Finding the strain along [100] under uniaxial stress that gives HfTi (Pmm2) a target volume per atom

For HfTi (Pmm2) we ask which strain along [100] under uniaxial stress gives a volume per atom of 19.807 Å³ within 0.020 Å³. The answer comes from a series of PET-OMat-S calculations carried out in UPET. The available settings are -1, 0, +1 and +2 %, and no others can be used for a run.

At +1 %, the starting point, the result is 19.927 Å³.

At this point the value is too high. Recall that stretching a crystal usually gives it more volume. Following this, we move to −1 %, which gives 19.691 Å³.

A linear estimate from the last two runs puts the target near 0.0 %. We run at 0 %, the closest available setting, and get 19.806 Å³.

This matches the target of 19.807 Å³ within the tolerance, so the search stops after three runs.

Here are the runs from this section once more, in the order in which they were done.

| strain (%) | volume per atom (Å³) |
|---|---|
| 1 | 19.927 |
| −1 | 19.691 |
| 0 | 19.806 |